Which of these 11 crystals that contain zirconium has a mean nearest-neighbour distance of 2.08 Å, to within 0.02 Å? We find out by calculating candidates one after another with vdW-DF in SIESTA. We already have the mean atomic mass for all candidates, as shown in the table.

| candidate | mean atomic mass (u) |
|---|---|
| Zr3HfO8 (P-4m2) | 48 |
| ZrSi2 (Cmcm) | 49 |
| Mg2ZrTiO6 (Fm-3m) | 28 |
| ZrHfO4 (Pc) | 56 |
| ZrSiO4 (I4_1/amd) | 31 |
| ZrHf4N5 (I4/mmm) | 88 |
| CaZrSeC (P3m1) | 56 |
| Ba2ZrTiO6 (P4/mmm) | 51 |
| Zr2Nb4C3N3 (P3m1) | 53 |
| Zr2HfTiSe8 (Amm2) | 87 |
| ZrHfTi2O8 (C222) | 41 |

For crystals that contain zirconium, earlier results point to a trend: the mean atomic mass and the mean nearest-neighbour distance mostly rise together. So a higher mean atomic mass suggests a larger mean nearest-neighbour distance, and we pick accordingly.

The first candidate is ZrSiO4, and its mean nearest-neighbour distance comes out at 1.74 Å. Too low. Next is ZrHfO4, whose mean atomic mass is higher at 56 u, and it gives 2.08 Å. This is the crystal we were looking for, so the search stops after two runs.